For Mo4Se3S5 (Pm) I look for the share of Se replaced by Te that brings the lattice parameter a to 5.5680 Å within 0.0060 Å. The runs are PBE+D3(BJ) calculations done in VASP 6.6.1. Calculations can be done at 0, 33.3, 66.7 and 100 % and at no other settings.

Beginning with 100 %, I get 5.6581 Å.
I began at an extreme setting, and the value came out too high. That leaves the settings on a single side, and of these I take 33.3 % next. The result is 5.5682 Å.
So 33.3 % is the answer, with 5.5682 Å, reached in two runs.